We want to find the pressure at which the mean nearest-neighbour distance of CsI (CsCl type) reaches 3.718 Å, within 0.020 Å. To answer this, we run calculations with PET-OMat-S in UPET 0.3.1. The calculations are possible at 0, 1.5, 3 and 4.5 GPa and at no other setting.

We start at 0 GPa and obtain 4.048 Å. So far the result is too high. We know that pressure usually brings the atoms closer together. This points to 3 GPa, which yields 3.798 Å.

A linear estimate from the last two points puts the target at about 4.0 GPa. The closest setting available is 4.5 GPa, and it yields 3.727 Å. The search stops here, with three runs in total, because this value matches 3.718 Å closely enough.